This search finds the biaxial strain in the (0001) plane that gives BN (P6_3/mmc) a strain normal to the plane of 0.25 %, within 0.03 %. Each run is an rVV10 calculation in Quantum ESPRESSO. No setting other than -2, -1, +1 and +2 % can be run.

The search starts at -2 %, which gives -0.35 %.

Starting from an end of the range gave a value that was too low. All remaining settings lie on one side, and +1 % is next. The result is 0.16 %.

That moved toward the target but fell short, so the search continues to +2 %, which gives 0.31 %.

The search ends without a match. The neighbouring settings +1 % and +2 % give results on either side of 0.25 %, both outside the tolerance. +2 % comes closest, with 0.31 %. Linear interpolation puts the target at about +1.6 %.